For AlGa2As3 (Imm2), the biaxial strain in the (001) plane is varied until the volume per atom equals 22.15 Å³ within 0.05 Å³. All runs use LDA in CP2K. Runs can be performed at the following settings only: -2, -1, 0, +1 and +2 %.

A first run at 0 % gives 22.25 Å³. So far the result is too high. It is known that stretching a crystal usually gives it more volume. The next setting was therefore -1 %, which gave 22.01 Å³. The search ends without a match. Between -1 % and 0 %, which are adjacent settings, the target of 22.15 Å³ is crossed, but neither result is within the tolerance. Closest: 0 %, giving 22.25 Å³. By linear interpolation, the target would be reached at about -0.4 %.